For PtIrGe2 (Pmn2_1), the pressure giving a lattice parameter c of 6.0962 Å within 0.0070 Å is sought by calculation (r2SCAN, VASP 6.6.1). Runs can be set up at 0, 3, 6, 9 and 12 GPa. Intermediate settings are not possible.

At 0 GPa the first run gives 6.2349 Å. Current value: too high. Since pressure usually shortens the lattice parameters, the next setting is 6 GPa. Result: 6.1589 Å. Straight-line estimate: 11.0 GPa. Next run at the nearest available setting, 12 GPa. Result 6.0985 Å. That meets the target 6.0962 Å within tolerance. Search stopped after three runs.

For reference, the full sequence of runs is tabulated below.

| pressure (GPa) | c (Å) |
|---|---|
| 0 | 6.2349 |
| 6 | 6.1589 |
| 12 | 6.0985 |